Finding the biaxial strain in the (001) plane that gives ZnSe (zinc blende) a chosen density

Let's find the biaxial strain in the (001) plane at which the density of ZnSe (zinc blende) hits 5.388 g/cm³, within 0.009 g/cm³. We use VASP with PBEsol for each run. Keep in mind that runs are possible only at -2, -1, 0, +1 and +2 %, and at no other setting.

A first run at +2 % gives 5.270 g/cm³. Here the physics tells us where to go: stretching a crystal usually lowers its density. Our value is too low, so we step to +1 % and get 5.308 g/cm³. A straight line through the last two runs reaches the target at about -1.1 %. The nearest setting we can use is -1 %, and it gives 5.394 g/cm³. That is within the tolerance, and the search stops after three runs.